At which pressure does Si3Sn2Pb2C3 (R3m) attain a volume per atom of 16.49 Å³, within 0.10 Å³? PBEsol calculations in CP2K address this. The accessible settings are limited to 0, 4, 8, 12 and 16 GPa.

A first calculation at 0 GPa returns 18.63 Å³. Because pressure lowers the volume per atom, a result that is too high points to 4 GPa as the next setting. This run gives 17.70 Å³. The linear estimate from the last two runs is about 9.2 GPa. At 8 GPa, nearest to it, the result is 17.04 Å³. From a straight line through the two latest results, the target lies near 11.3 GPa. We use 12 GPa, the closest setting, and obtain 16.50 Å³. This value is within the tolerance, and the search stops here after four runs.